# Determination of the strain along [001] under uniaxial stress at which Li3NbCu4O8 (C2/m) attains a prescribed density

The task is to find the strain along [001] under uniaxial stress at which the density of Li3NbCu4O8 (C2/m) reaches 5.106 g/cm³, within 0.005 g/cm³. This is answered by calculations with MACE-MPA-0 in MACE. Calculations can be carried out only at the following settings: -2.4, -1.2, 0, +1.2 and +2.4 %.

At +1.2 %, the first calculation yields 5.081 g/cm³. The result so far is too low, and since stretching a crystal usually lowers its density, the setting 0 % is the appropriate next step. It gives 5.107 g/cm³. This is within the tolerance, and the search ends here. An interpolation between the runs places the exact value of 5.106 g/cm³ at about +0.05 %.